**Volume per atom of AlGaO3 (R32) as a function of biaxial strain in the (0001) plane**

This search seeks the biaxial strain in the (0001) plane at which the volume per atom of AlGaO3 (R32) equals 9.12 Å³ within 0.01 Å³, computed with LDA in GPAW. Calculations are available only at 0, +0.5, +1 and +1.5 %.

A first calculation at 0 % yields 9.06 Å³.
The value is too low. Since stretching a crystal usually gives it more volume, the next setting is +0.5 %, which gives 9.12 Å³.
This is within tolerance of the target, and no further runs are needed.